## Search among crystals of space group P4/mmm for a target Fermi velocity

One candidate at a time, the Fermi velocity of 13 crystals of space group P4/mmm is calculated with SCAN in GPAW until one comes to 5.84 ×10⁵ m/s, within 0.30 ×10⁵ m/s. All calculations start from structures previously relaxed with PBEsol. Known values of mean atomic mass for the candidates:

\begin{tabular}{lr}
\hline
candidate & mean atomic mass (u) \\
\hline
NaBi & 116.0 \\
CoPt & 127.0 \\
TaAu & 189.0 \\
Fe2CoPd & 69.3 \\
CoPd & 82.7 \\
ZrVC2 & 41.5 \\
AlRh2Ir & 106.3 \\
FePd & 81.1 \\
TaAl & 104.0 \\
Ga2FePt & 97.6 \\
TiGa & 58.8 \\
AgAu & 152.4 \\
CoAg & 83.4 \\
\hline
\end{tabular}

For crystals of space group P4/mmm, previous results link a higher mean atomic mass to a higher Fermi velocity in most cases, which informs the next choice. For NaBi, the first candidate, the Fermi velocity comes out as 10.77 ×10⁵ m/s. The result exceeds the target. Next is a crystal with a lower mean atomic mass, TiGa (58.8 u), which gives 4.94 ×10⁵ m/s. A straight line through the last two results puts the target at a mean atomic mass of about 67.6 u. Of the remaining candidates, Fe2CoPd comes nearest, with 69.3 u. It gives 5.17 ×10⁵ m/s. A linear estimate from the last two results gives a mean atomic mass of about 99.9 u. The closest remaining candidate is Ga2FePt (97.6 u), which yields 5.76 ×10⁵ m/s. The target value 5.84 ×10⁵ m/s is met by this crystal, and the search stops.